The task is to find the biaxial strain in the (0001) plane at which MoSeS (P-6m2) has a mean nearest-neighbour distance of 2.449 Å, within 0.001 Å. I use PBE+D3(BJ) in VASP for the calculations. You can choose among -0.75, 0, +0.75 and +1.5 %, since these are the settings at which runs can be done.

My first run, at 0 %, gives 2.454 Å.

The value so far is too high. Since stretching a crystal usually moves its atoms apart, I know which side to search on, and I try -0.75 % next. It gives 2.449 Å. That is within the tolerance, which ends the search.